Sought: the strain along [11-20] under uniaxial stress that brings the transverse strain of SiC (P6_3mc) to -0.173 %, within 0.030 %. Each run uses Tersoff in LAMMPS. The choice is limited to -2, -1, +1 and +2 %, since calculations are possible at these settings and at no others.

At +2 %, the first calculation gives -0.313 %. It is known that a crystal that is stretched in one direction usually shrinks across it. Because the current value is too low, the next run used -1 % and obtained 0.170 %. A straight line through the last two runs reaches the target at about +1.1 %. The nearest available setting, +1 %, gives -0.161 %. Since the result is within the tolerance, the search ends.

The table below lists every run described above, in the order in which they were made.

| strain (%) | transverse strain (%) |
|---|---|
| 2 | -0.313 |
| -1 | 0.170 |
| 1 | -0.161 |